## Tuning the band gap of TaPb2BiO6 (Pmm2) by pressure

The aim is to find the pressure that gives TaPb2BiO6 (Pmm2) a band gap of 1.33 eV, to within 0.02 eV. Runs with rev-vdW-DF2 in Quantum ESPRESSO 7.5 settle the question. Runs are available only at the following settings: 0, 1.5, 3 and 6 GPa.

Starting at 6 GPa, the calculation gives 0.93 eV. The search started at one end of the range of settings. That first value was too low, so the search has to head the other way. Trying 3 GPa gives 1.14 eV. From a straight line through the two latest results, the target should be reached at roughly 0.3 GPa. At 0 GPa, the nearest setting available, the result is 1.34 eV. That is within the tolerance, so the search ends here.